**Screening films that contain aluminium for a prescribed electron affinity**

Calculations with HSE06@PBE in GPAW are used to search 14 films that contain aluminium for one with an electron affinity of 3.01 eV, within 0.10 eV. Only one candidate is calculated at a time. Before the values were computed, the structures were relaxed with PBEsol. Earlier calculations give the band gap of the candidates, which is tabulated below.

| candidate | crystal structure | film | band gap (eV) |
|---|---|---|---|
| Y2AlGaN4(010) | Cm | 5.2 Å | 2.183 |
| Al3Sb2P(100) | Imm2 | 10.5 Å | 1.237 |
| AlBN2(010) | Cm | 6.8 Å | 3.077 |
| AlGaSbP(11-20) | R3m | 4.1 Å | 2.315 |
| Al3InAs4(010) | Cm | 8.2 Å | 1.795 |
| Al2O3(0001) | P3_121 | 5.5 Å | 5.261 |
| Al5As4P(010) | Cm | 6.0 Å | 0.935 |
| Al2Ga3As5(010) | Cm | 8.1 Å | 1.705 |
| YAlO3(11-20) | P3m1 | 5.0 Å | 5.046 |
| Al2GaN3(010) | – | 14 Å, Al at the surface | 3.612 |
| AlGaIn2O6(11-20) | R-3 | 10.5 Å | 3.007 |
| AlGa2InS6(010) | Cm | 7.4 Å | 1.746 |
| AlN(110) | zinc blende | 13.9 Å | 4.004 |
| AlIn3P4(11-20) | P3m1 | 8.1 Å | 2.445 |

Among films that contain aluminium, a larger band gap has mostly been found to go with a smaller electron affinity. The choice of candidates is guided accordingly.

The first candidate is Al3InAs4(010), and its electron affinity is found to be 3.86 eV.

The value lies above the target. A candidate with a larger band gap is therefore needed, and AlGaIn2O6(11-20), with 3.007 eV, is calculated, giving 4.87 eV.

The rule of thumb is not followed by AlGaIn2O6(11-20), whose result lies further from the target. Factors other than the band gap must therefore play a part, and the search is continued. A value above the target calls for a crystal with a larger band gap. The choice falls on Al2O3(0001) (5.261 eV), which yields 2.99 eV.

This crystal meets the target within the tolerance, and no further candidates are examined after three runs.